The candidates are 10 crystals that contain magnesium, and the target is a volume per atom of 16.990 Å³, within 0.600 Å³. Calculations with LDA in the unnamed plane-wave code treat them one at a time. For all candidates, the mean atomic mass is available beforehand:

```
candidate            mean atomic mass (u)
Sr3MgIrO6 (R-3c)                     52.3
MgZn (WC type)                       44.8
Mg4As2Se (P4/mmm)                    46.6
Mg4P2Se (P4/mmm)                     34.0
Mg4Sb2Se (P4/mmm)                    60.0
Sr3MgFe2O6 (P4/mmm)                  41.2
MgSnTeS (R3m)                        75.7
Mg4Bi2Se (P4/mmm)                    84.9
Mg2CdHg2Te3S2 (Cm)                  100.9
Mg2AgAu (P4/mmm)                     88.4
```

Earlier results for crystals that contain magnesium show that those with a higher mean atomic mass mostly have a larger volume per atom, and this guides the choice of candidates.

For Sr3MgFe2O6, the first candidate, the result is 12.499 Å³. The next candidate, Mg4Sb2Se, has a higher mean atomic mass of 60.0 u, chosen because the last result was too low. Its result is 25.591 Å³. Following a straight line through the two latest results, the target lies at a mean atomic mass near 47.6 u, so Mg4As2Se (46.6 u), the nearest remaining candidate, is tried and gives 21.882 Å³. With the result above the target, the search moves to a lower mean atomic mass and takes MgZn (44.8 u), which gives 17.008 Å³. This crystal is the one sought, which ends the search after four runs.